Which biaxial strain in the (001) plane brings the volume per atom of SiO2 (C2/c) to 15.59 Å³? We accept results within 0.03 Å³. Each run is done with VASP 6.6.1 at the PBE level. Runs can be done at -2.25, -1.5, -0.75 and 0 % and nowhere else. Any answer has to come from one of these settings.

Run 1 is at -0.75 % and gives 15.36 Å³. So far the result is too low. From physics, stretching a crystal usually gives it more volume. The next setting is chosen on the side this points to. 0 % gives 15.59 Å³. That is close enough to 15.59 Å³. We stop after two runs.